Goal: find the pressure at which LuYAl2O6 (P-3m1) has a density of 6.151 g/cm³, within 0.030 g/cm³. We use PET-OMat-S+D3(BJ) calculations in UPET. The data set covers 0, 5, 10 and 20 GPa and no other settings.

At 10 GPa, the first run gives 6.282 g/cm³.

So far the result is too high. We know that pressure raises the density. This points to 0 GPa, which gives 5.981 g/cm³.

Drawing a straight line through the last two results puts the target near 5.6 GPa. The closest setting we can use is 5 GPa. The result is 6.137 g/cm³.

This matches the target of 6.151 g/cm³ within the tolerance. The search stops after three runs.